The following runs, performed with PBE in VASP, seek the biaxial strain in the (0001) plane that brings the net spin moment per atom of MnFeCo9Pt (P3m1) to 1.752 μB, with a tolerance of 0.005 μB. Calculations are available only at the following settings: -2, -1, 0, +1 and +2 %.

Starting at 0 %, the value obtained is 1.728 μB. The result lies below the target. To establish the direction of the trend, a second run is performed at -2 %, with the result 1.681 μB. The straight line defined by the last two runs meets the target at approximately +1.0 %. The next run is therefore made at +1 %, the nearest available setting, giving 1.751 μB. The deviation from the target is within the tolerance, and the search stops here.